We look for the number of layers at which ZrS2 (CdI2 type) has a band gap of 0.83 eV (to within 0.01 eV), using PBE+D3(BJ) in GPAW 26.7.0. Runs can be performed at 1, 2, 3 and 5 layers, but not at any intermediate setting.

Our first run is at 3 layers and gives 0.96 eV. The value is above the target. A second run at 5 layers is needed to find the direction, and gives 0.82 eV. The result falls within the tolerance, and no further runs are needed.